Calculations with PET-MAD-S 1.6+D3(BJ) in UPET 0.3.1 were made, one candidate at a time, to find which of 12 crystals that contain aluminium reached a Young's modulus of 61.85 GPa, within 10.00 GPa.

Before the search, the volume per atom of every candidate was available from earlier work, and these values were tabulated as follows.

\begin{tabular}{lrr}
\hline
candidate & structure & volume per atom (Å³) \\
\hline
Al4GaN5 & R3m & 10.53 \\
Al3GaIn2N6 & P31m & 12.06 \\
Al2InP3 & I-4m2 & 21.83 \\
Al2AsP & R3m & 21.38 \\
Al4SbAs2P & Cm & 23.47 \\
AlGa2B3P6 & Cm & 15.56 \\
AlGaSe3 & Cm & 22.16 \\
Sc2AlN3 & P-3m1 & 10.13 \\
LiHfAlPd & F-43m & 15.37 \\
Al5InAs2P4 & Cm & 21.83 \\
Al3SbAs2 & Imm2 & 24.60 \\
AlIn6As7 & R3m & 27.17 \\
\hline
\end{tabular}

Among crystals that contain aluminium, earlier results had shown that a larger volume per atom was mostly accompanied by a lower Young's modulus. I used this to choose the next candidate.

For the first candidate, Al3GaIn2N6, the calculation gave a Young's modulus of 240.90 GPa.

The value exceeded the target, and Al2InP3, whose volume per atom of 21.83 Å³ was larger, was calculated next. It gave 103.61 GPa.

A linear estimate from the last two results put the target near a volume per atom of 24.80 Å³. The closest remaining candidate was Al3SbAs2 (24.60 Å³), which gave 88.68 GPa.

This was too high, so a crystal with a larger volume per atom was tried next: AlIn6As7, with a volume per atom of 27.17 Å³. It gave 67.76 GPa.

This crystal met the target within the tolerance, which concluded the search after four runs.